Here the search runs over 12 crystals that contain tin. The aim is a mean nearest-neighbour distance of 2.7520 Å, within 0.0400 Å, and each candidate is calculated separately with r2SCAN+D3(BJ)-ATM in the unnamed code.

The following table lists the known mean atomic mass of every candidate.

```
candidate           mean atomic mass (u)
SiSn7 (P3m1)                      107.38
SnO2 (Pbcn)                        50.24
Si2SnO6 (C2)                       30.10
HfSnO4 (Pmma)                      60.20
SiGe4Sn (P3m1)                     72.89
Cs4GeSnICl11 (Cm)                  68.88
KLaZrSnO6 (I4/mmm)                 48.39
TiSn3O8 (C222)                     44.33
Si4GeSnO12 (C2)                    27.54
SiSn (wurtzite)                    73.40
SnS2 (CdI2 type)                   60.94
ZnSn3O4 (Pmm2)                     60.69
```

Earlier results for crystals that contain tin show that those with a higher mean atomic mass mostly have a larger mean nearest-neighbour distance. This guides the choice of the next candidate. We begin with SiGe4Sn and obtain 2.4535 Å. Too low. Following the rule of thumb, we choose SiSn, whose mean atomic mass of 73.40 u is higher, and find 2.5921 Å. This is too low, so the next candidate should have a higher mean atomic mass: SiSn7, with a mean atomic mass of 107.38 u. It gives 2.7365 Å. Since the result is within the tolerance, the search has found its crystal.